Tuning the mean nearest-neighbour distance of W3MoSe8 (P-6m2) by biaxial strain in the (0001) plane

For W3MoSe8 (P-6m2), the biaxial strain in the (0001) plane is sought that gives a mean nearest-neighbour distance of 2.5309 Å to within 0.0006 Å. Each setting is evaluated with PBE+D3(BJ) in VASP 6.6.1. Calculations are available only at -1, -0.5, 0, +0.5 and +1 %, so the question can be answered only for these settings.

A first calculation is made at -1 % and gives 2.5281 Å. As the result is too low and stretching a crystal usually moves its atoms apart, the search moves to 0 %. That run gives 2.5340 Å. A linear estimate based on the last two results gives about -0.53 %. At -0.5 %, the nearest available setting, the value is 2.5310 Å. This lies within the tolerance, and the search ends.